Which of 12 crystals that contain tantalum has an elastic constant C11 of 504.1 GPa, within 10.0 GPa? Candidates are calculated one by one with PET-MAD-S 1.6 in UPET.

Below, the formation energy of each candidate, taken from earlier calculations.

```
candidate,structure,formation energy (eV/atom)
Sc2TaNbN4,P-6m2,-1.91
TaN,P-62m,-1.30
Ta3NbC4,P4/mmm,-0.72
TaCu,P4/nmm,0.08
TaNbCN,P321,-0.83
ZrTaB2,R-3m,-0.55
Ta3C2,P6_3/mmc,-0.44
Ta2Nb3P5,R-3m,-0.60
Ti3TaAl2N2,P3m1,-1.18
TaSi8SnC10,R3m,-0.10
Ta2GeC,R-3m,-0.50
Ta2Nb2WC5,R-3m,-0.53
```

Among crystals that contain tantalum, those with a higher formation energy mostly have a lower elastic constant C11, according to earlier results. The choice follows that.

First up: TaSi8SnC10. Result: 411.9 GPa.

Below target, so ZrTaB2 is chosen for its lower formation energy of −0.55 eV/atom. It yields 321.2 GPa.

The result for ZrTaB2 moved away from the target, against the rule of thumb. Formation energy is not all that counts. To bring the value up, the next candidate has a lower formation energy: Ti3TaAl2N2 (−1.18 eV/atom). It returns 282.1 GPa.

The rule of thumb fails for Ti3TaAl2N2, whose result drifted from the target. More than formation energy is at work. To bring the value up, the next candidate has a lower formation energy: Sc2TaNbN4 (−1.91 eV/atom). It returns 501.9 GPa.

With this result, the crystal sought is identified.